# Which biaxial strain in the (001) plane gives LaIrSi3 (I4mm) the required mean nearest-neighbour distance

We search for the biaxial strain in the (001) plane that brings the mean nearest-neighbour distance of LaIrSi3 (I4mm) to 2.5064 Å within 0.0020 Å, using PBEsol in VASP 6.6.1. We can run calculations only at -2, -1, 0, +1 and +2 %.

The first run, at 0 %, gives 2.5256 Å. The current result is too high, and stretching a crystal usually moves its atoms apart. The search therefore tries -1 % next and obtains 2.5173 Å. A straight line through the last two runs reaches the target at about -2.3 %. The nearest available setting is -2 %, which gives 2.5077 Å. This is close enough to 2.5064 Å to meet the tolerance, so no further runs follow.